A search among crystals of space group P2_1 for a target band gap

The question considered here is which of 9 crystals of space group P2_1 reaches a band gap of 3.297 eV to within 0.100 eV. Calculations in VASP with MS2 address it, candidate by candidate. The calculations were performed on crystal structures that had first been relaxed with PBEsol.

The following table lists the known mean atomic mass of each candidate.

| candidate | mean atomic mass (u) |
|---|---|
| LaTaO4 | 63.98 |
| LuTaO4 | 69.99 |
| SiGeO4 | 27.45 |
| Pd2TeSe3 | 96.23 |
| CoPtSi2 | 77.55 |
| ScTaO4 | 48.32 |
| CoIrSi2 | 76.83 |
| HfTiO4 | 48.39 |
| YTaO4 | 55.64 |

For crystals of space group P2_1, previous results suggest that the mean atomic mass and the band gap tend to move in opposite directions: those with a higher mean atomic mass mostly have a smaller band gap. This serves as a guide in the present search.

The search begins with Pd2TeSe3, for which the calculation gives 0.000 eV.

Since the result falls short of the target, the next candidate is chosen with a lower mean atomic mass. This is YTaO4, with a mean atomic mass of 55.64 u, and its calculation yields 3.301 eV.

As this value is within the tolerance of the target, the search is concluded, and this crystal is the one sought.